This example shows how to search for the pressure that brings the density of YScAlN3 (I4mm) to 5.07 g/cm³, within 0.01 g/cm³. Each run is a CHGNet 0.3.0+D3(BJ) calculation in the chgnet package. You cannot pick any setting you like, though. A run can be carried out at 0, 3, 6, 9 and 12 GPa only.

The first run, at 0 GPa, gives 4.81 g/cm³. So far the value is too low. Since pressure raises the density, the next setting to try is 6 GPa, which gives 4.97 g/cm³. Using a linear estimate based on the last two runs, the target should lie at about 9.8 GPa. We try 9 GPa, the nearest available setting, which gives 5.03 g/cm³. Fitting a straight line to the last two runs puts the target at about 11.0 GPa. Running at the nearest available setting, 12 GPa, we obtain 5.10 g/cm³. The search stops here without a setting that works. For 9 GPa and 12 GPa, which sit side by side among the available settings, the results lie either side of 5.07 g/cm³ but both fall outside the tolerance. The better of the two is 12 GPa, at 5.10 g/cm³. A straight line between them crosses the target at about 10.7 GPa.